Our aim is to find the strain along [1-100] under uniaxial stress at which GaAlN2 (R3m) has a volume per atom of 10.72 Å³, within 0.01 Å³. To this end we carry out a series of PET-OMAD-S+D3(BJ) calculations in UPET 0.3.1. In answering this, we are restricted to the settings at which a run can be made, namely -1, -0.5, 0, +0.5 and +1 %.

We begin at 0 %, where the calculation yields 10.75 Å³. So far the result is too high. Physics tells us that stretching a crystal usually gives it more volume, and following that hint we move to −0.5 %, where the value comes out at 10.72 Å³. This meets the target of 10.72 Å³ within the tolerance, which brings the search to an end.